The task is to find, among 9 crystals that contain aluminium, one with a band gap of 0.512 eV, within 0.040 eV. Candidates are calculated one by one with LDA+SOC in the unnamed code. The mean atomic mass is known for every candidate. It is given below:

```
candidate	structure	mean atomic mass (u)
Al4TeSe2S	P3m1	53.19
AlCu3	Cu3Au type	54.41
Al2AsP	P3m1	39.96
AlCu5Hg2	Fmmm	93.24
AlPd3	I4/mcm	86.56
Zn3Al	Cu3Au type	55.78
AlPt3	I4/mcm	153.06
Al2SeS	P-6m2	41.25
Al2TeSe	P-6m2	65.13
```

Among crystals that contain aluminium, those with a higher mean atomic mass mostly have a smaller band gap. We use this trend to choose the next candidate. First comes Al2AsP. The calculated band gap is 1.502 eV. This is too high. The next candidate should have a higher mean atomic mass. AlCu5Hg2, at 93.24 u, gives 0.000 eV. The last two results, joined by a straight line, suggest a mean atomic mass of about 75.08 u. Next is Al2TeSe, whose mean atomic mass of 65.13 u comes nearest. It gives 0.599 eV. Since the result is too high, the next choice is AlPd3, with a higher mean atomic mass of 86.56 u. The calculation gives 0.000 eV. The search ends without a match. The results so far and the search rule place the wanted mean atomic mass between 65.13 u and 86.56 u. None of the untried candidates falls in that range. The closest result was 0.599 eV, for Al2TeSe.